### Search over share of Hf replaced by Zr for a target density of Hf3N4 (Fd-3m)

For Hf3N4 (Fd-3m), I searched for the share of Hf replaced by Zr that brings the density to 10.959 g/cm³ ± 0.200 g/cm³. All runs used PBEsol in VASP 6.6.1. I can only run calculations at the following settings: 0, 33.3, 66.7, 83.3 and 100 %.

At 83.3 %, the first result was 6.649 g/cm³.

With the value too low and only one run done, I chose 100 % as a probe. It gave 5.836 g/cm³.

Since the value moved away from the target, I went to 33.3 % on the opposite side and obtained 9.141 g/cm³.

The direction was right, the step too small. At 0 % I obtained 10.836 g/cm³.

The result lies within the tolerance of the target, so no further runs are needed.